Screening crystals that contain lead by density of states near the Fermi level: a guide for beginners

Our question is which of 11 crystals that contain lead has a density of states near the Fermi level of 0.08 states/eV per atom, allowing a tolerance of 0.01 states/eV per atom. We calculate the density of states near the Fermi level with SCAN in GPAW 26.7.0, one candidate after another. The geometry of each crystal was taken from a previous relaxation, which used r2SCAN as its method. The following table lists the candidates together with their mean atomic mass, which is already known.

| candidate | structure | mean atomic mass (u) |
|---|---|---|
| SiPb3 | R3m | 162.4 |
| Ge4SnPb | P3m1 | 102.7 |
| ZnPbTe2 | R-3m | 131.9 |
| CdPbSeS | P4/mmm | 107.7 |
| Si3Ge3PbC | R3m | 65.2 |
| Si2Ge2PbC | Imm2 | 70.1 |
| Ge2Pb5C3 | P3m1 | 121.7 |
| ZrPbPI | R3m | 114.1 |
| HgPbSeS | P4/mmm | 129.7 |
| ZnPbS2 | P4mm | 84.2 |
| PtSiPb | half-Heusler | 143.5 |

A helpful pattern comes from earlier results for crystals that contain lead: when the mean atomic mass is higher, the density of states near the Fermi level is mostly higher too. We use this to decide where to look. For PtSiPb, the first candidate, the result is 0.37 states/eV per atom. This is too high, so we next try a crystal with a lower mean atomic mass: ZnPbS2, whose mean atomic mass is 84.2 u. It gives 0.09 states/eV per atom. That is close enough to 0.08 states/eV per atom, which makes this crystal the one we wanted. We needed two runs to find it.